The target is a Fermi velocity of 3.224 ×10⁵ m/s, with a tolerance of 0.200 ×10⁵ m/s. There are 9 crystals that contain zirconium to choose from. Each Fermi velocity comes from an optB86b-vdW calculation in VASP 6.6.1. The following values of the volume per atom were calculated earlier. There is one per candidate.

```
candidate         volume per atom (Å³)
ZrTiSi2 (P2/m)                    16.2
ZrNbC2 (R-3m)                     12.1
ZrTa (P-3m1)                      20.2
ZrGe (rock salt)                  20.4
ZrTiC2 (R-3m)                     11.5
YZrN2 (R-3m)                      13.0
ZrTaC2 (P4/mmm)                   11.9
ZrZn (CsCl type)                  18.2
LaZrN2 (R-3m)                     14.5
```

Among crystals that contain zirconium, a larger volume per atom usually goes with a lower Fermi velocity. The search uses this to pick the next candidate. First, ZrTiC2 is calculated. It gives 5.382 ×10⁵ m/s. This lies above the target. Next is ZrTiSi2, whose volume per atom is larger, at 16.2 Å³. Its result is 3.859 ×10⁵ m/s. From a straight line through the last two results, the volume per atom should be about 18.2 Å³. ZrZn, with 18.2 Å³, is the nearest one left. It gives 3.234 ×10⁵ m/s. This crystal meets the target. No further candidates were checked.